Calculations with PET-OMat-S in UPET were run to find the biaxial strain in the (100) plane that brought the volume per atom of TaMo2CN2 (Cm) to 10.308 Å³ within 0.020 Å³. Runs were restricted to -1.6, -0.8, 0, +0.8 and +1.6 %.

At 0 %, the initial run yielded 10.534 Å³. Because stretching a crystal usually gives it more volume, and because the value so far was too high, the search continued with -1.6 %. This run gave 10.300 Å³. This satisfied the target value, 10.308 Å³, within the tolerance. The search was stopped after two runs.